# Picking out one of the crystals of space group I-4m2 by its Fermi velocity

The question is which of 8 crystals of space group I-4m2 has a Fermi velocity of 11.1 ×10⁵ m/s, within 0.3 ×10⁵ m/s. The Fermi velocity is calculated for one candidate at a time with LDA in SIESTA. Before these calculations, all structures had been relaxed with PBE. For all candidates the mean atomic mass is known in advance, as shown in the following table.

| candidate | mean atomic mass (u) |
|---|---|
| GaPb | 138 |
| NbAl2Ni | 51 |
| SnPb | 163 |
| SiPb | 118 |
| GePb | 140 |
| MnFeNi2 | 57 |
| TaAl2Ni | 73 |
| GaSn | 94 |

Earlier results for crystals of space group I-4m2 show that those with a higher mean atomic mass mostly have a higher Fermi velocity, which helps guide the choice of the next candidate.

The first candidate is TaAl2Ni, and its Fermi velocity comes out at 3.2 ×10⁵ m/s.

The result is too low, so a crystal whose mean atomic mass is higher comes next. That is GePb (140 u), which gives 11.2 ×10⁵ m/s.

Since this meets the target value 11.1 ×10⁵ m/s, the search is finished.